Calculations with PBEsol in ABINIT are used to find out which biaxial strain in the (111) plane brings the density of TaC (rock salt) to 15.321 g/cm³, to within 0.040 g/cm³. It should be kept in mind that runs are possible only at -3.6, -2.4, -1.2 and 0 %.

Starting at 0 %, the calculated value is 14.649 g/cm³. At this stage the value is too low. Since stretching a crystal usually lowers its density, the search moved to -1.2 %, and the calculation there gave 14.878 g/cm³.

From the last two runs, a straight line would reach the target near -3.5 %. Since the nearest available setting is -3.6 %, the next run uses it and gives 15.349 g/cm³. This is within the tolerance of the target, so the search ends here.